# CoNiO4 (R-3m): finding the strain along [11-20] under uniaxial stress for a given density

Which strain along [11-20] under uniaxial stress gives CoNiO4 (R-3m) a density of 5.06 g/cm³, within 0.01 g/cm³? Runs with PBE+D3(BJ) in VASP settle this. Only -4.5, -3, -1.5 and 0 % may be used as settings for the runs.

We start at 0 % and obtain 4.95 g/cm³. The value so far is too low. Since stretching a crystal usually lowers its density, the next setting to try is -1.5 %, which gives 4.99 g/cm³. A straight line through the last two runs reaches the target at about -4.1 %. The nearest available setting is -4.5 %, which gives 5.06 g/cm³. The target of 5.06 g/cm³ is met at -4.5 % (5.06 g/cm³), after three runs.